The task: among 10 crystals that contain indium, find one whose effective hole mass is 0.313 mₑ, within 0.008 mₑ. We run PBEsol+D3 in SIESTA for one crystal at a time.

From earlier calculations, each candidate has a known minimum direct gap. The table collects them.

```
candidate	structure	minimum direct gap (eV)
AlIn2N3	P3m1	0.394
AlIn2N3	Cmc2_1	0.751
InSbSe3	R3m	0.568
In4Se3S	C2/m	0.404
In2SeS	R3m	0.427
AlIn4AsP4	Cm	0.872
GaIn3Se3S	P3m1	0.330
Al2InP3	P3m1	2.006
ZnIn2SnO6	R3	1.133
In3Se2S	Cm	0.373
```

To choose, we use what earlier results show for crystals that contain indium. Those with a larger minimum direct gap mostly have a larger effective hole mass as well.

First up is GaIn3Se3S, with an effective hole mass of 0.110 mₑ.

We are below the target. So we look for a larger minimum direct gap. InSbSe3, at 0.568 eV, gives 0.275 mₑ.

Using a straight line through the last two results, we aim for a minimum direct gap near 0.623 eV. The best match left is AlIn2N3 (Cmc2_1), at 0.751 eV. It gives 0.314 mₑ.

The search is over after three runs: this crystal is the one we were looking for.